The strain along [100] under uniaxial stress at which Sr2TiNbO6 (P4/mmm) reaches a desired volume per atom

This search asks which strain along [100] under uniaxial stress gives Sr2TiNbO6 (P4/mmm) a volume per atom of 12.646 Å³, to within 0.020 Å³. Each step is a PBEsol calculation in GPAW 26.7.0. We can compute the crystal only at -3, -1.5, 0, +1.5 and +3 %.

Starting at 0 %, we get 12.417 Å³. So far the result is too low, and physics points the way: stretching a crystal usually gives it more volume. The search therefore tries +3 % and obtains 12.641 Å³. This one is within the tolerance, and the search finishes.